This part of the data set asks at which biaxial strain in the (0001) plane the Fermi velocity of Y2C (R-3m) reaches 2.122 ×10⁵ m/s, within 0.020 ×10⁵ m/s. The answer comes from calculations with PBE in Elk. The crystal structures had been relaxed with PBEsol before these calculations were made. Within this data set, results can only be looked up at 0, +1.5, +3 and +4.5 %.

The search starts at 0 %, where the result is 2.241 ×10⁵ m/s.

The search started at one end of the available settings. That first value is too high, so the remaining candidates all lie on one side, and +1.5 % comes next. Its result is 2.120 ×10⁵ m/s.

The result is within the tolerance, so the search stops here.